The task is to find the pressure that brings the lattice parameter c of ZrHfN2 (P4/mmm) to 4.5545 Å within 0.0030 Å. To this end, calculations were performed with RPBE in Quantum ESPRESSO 7.5. The runs are restricted to 0, 3, 6 and 9 GPa, and no other settings are available.

The initial run was made at 0 GPa and produced 4.5877 Å.

The value obtained so far is too high. Since pressure usually shortens the lattice parameters, the next run was made at 3 GPa, which gives 4.5697 Å.

A straight line through the last two runs reaches the target at about 5.5 GPa. The nearest available setting is 6 GPa, which gave 4.5526 Å.

The search is therefore complete, having required three runs in total.